Finding a target formation energy among crystals of four elements

Which of 14 crystals of four elements has a formation energy of −2.8379 eV/atom, within 0.1000 eV/atom? We calculate the formation energy with MACE-MPA-0 in MACE, one candidate at a time. Previous calculations supply the mean nearest-neighbour distance for all candidates, which the table shows.

| candidate | structure | mean nearest-neighbour distance (Å) |
|---|---|---|
| Sc2Ta2GaAs | F222 | 2.713 |
| Sb4TeSeO4 | C2/m | 2.360 |
| CaCdPtSn | Amm2 | 2.834 |
| Co2NiPt5Si8 | Cm | 2.340 |
| Hf2SiGeO8 | Immm | 1.874 |
| CoNi6IrSi8 | Pm | 2.295 |
| Y2ScAu3O6 | C2/m | 2.097 |
| Co3Ni4Pd8Pt | R3m | 2.588 |
| Mg3PbTe2Se2 | Cm | 2.706 |
| NaLaZr2O6 | P4/mmm | 2.239 |
| Zr4Al2CO | P312 | 2.453 |
| AlIn3Sb2As2 | Cmm2 | 2.632 |
| Hg2GePbO6 | R32 | 2.072 |
| TiTa2Si4Ge2 | C2 | 2.584 |

Among crystals of four elements, a larger mean nearest-neighbour distance mostly goes with a higher formation energy, according to earlier results. This guides our next pick.

The first candidate is Y2ScAu3O6. It gives −2.3296 eV/atom.

The value is too high. Next comes Hf2SiGeO8, whose mean nearest-neighbour distance of 1.874 Å is smaller, and it gives −2.8858 eV/atom.

That value matches the target, −2.8379 eV/atom, and the search ends after two runs.